The target is a density of states near the Fermi level of 0.468 states/eV per atom, within 0.010 states/eV per atom, and the candidates are 12 crystals of space group I-4m2. Calculations with LDA (VWN) in FLEUR are run for one candidate after another. The calculations start from structures that were relaxed earlier with PBE.

For all candidates, the mean atomic mass is available before the search begins. The values are as follows.

| candidate | mean atomic mass (u) |
|---|---|
| TaSi | 105 |
| Ga3AsN2 | 52 |
| SiGe | 50 |
| SiSn | 73 |
| SrZnPdGe2 | 81 |
| SiPb | 118 |
| GdNiRuSi2 | 75 |
| MnFePt2 | 125 |
| GeSn | 96 |
| GaSn | 94 |
| SnPb | 163 |
| GaSi | 49 |

For crystals of space group I-4m2, earlier results indicate that the density of states near the Fermi level is mostly higher where the mean atomic mass is higher. The search uses this to decide which candidate to try. The first crystal to be calculated is SrZnPdGe2, and the result is 0.348 states/eV per atom. To bring the value up, the next candidate should have a higher mean atomic mass. The choice is TaSi, at 105 u, which gives 0.537 states/eV per atom. By a straight line through the two latest results, the target lies near a mean atomic mass of 96 u. So next is GeSn, at 96 u: 0.462 states/eV per atom. With this result inside the tolerance, the crystal is identified, and the workflow stops after three runs.